### Selecting from films with (001) faces that contain silicon by work function

Calculations with r2SCAN in VASP are run on 13 films with (001) faces that contain silicon in turn. The aim is a work function of 3.52 eV. The tolerance is 0.04 eV.

Earlier calculations provide the starting data. The table lists the mean nearest-neighbour distance for each candidate.

```
candidate         crystal structure    film  mean nearest-neighbour distance (Å)
WMo2Si6(001)                   C222  13.2 Å                                2.506
YbSi(001)                      Cmcm   9.6 Å                                2.721
Co2SiGe(001)                   P2_1  13.5 Å                                2.290
HfSi(001)                      Pnma   5.2 Å                                2.543
NiRuSiGe(001)                  P2_1  13.9 Å                                2.373
PtSi(001)                      Pnma   8.9 Å                                2.397
TiTa2Si3Ge3(001)                 C2  13.3 Å                                2.595
NiSi(001)                      Pnma  11.0 Å                                2.260
Ru2SiGe(001)                   P2_1   9.5 Å                                2.398
HfPdSi(001)                    Pnma   3.8 Å                                2.465
ZrTiSi4(001)                   C2/m  21.7 Å                                2.504
FeSi(001)                     P2_13   8.8 Å                                2.296
SrSi2(001)                   P4_132   8.1 Å                                2.597
```

In earlier results for films with (001) faces that contain silicon, the mean nearest-neighbour distance and the work function mostly move in opposite directions. Candidates with a larger mean nearest-neighbour distance are therefore expected to have a smaller work function. This guides the choice. The first calculation is for Co2SiGe(001). The work function is 4.56 eV. The value is too high. SrSi2(001) is calculated next, because its mean nearest-neighbour distance of 2.597 Å is larger. The result is 3.58 eV. Since the value is too high, the next crystal needs a larger mean nearest-neighbour distance. YbSi(001) has a mean nearest-neighbour distance of 2.721 Å. Its calculated value is 3.53 eV. This crystal is the one that was looked for. The search ends here.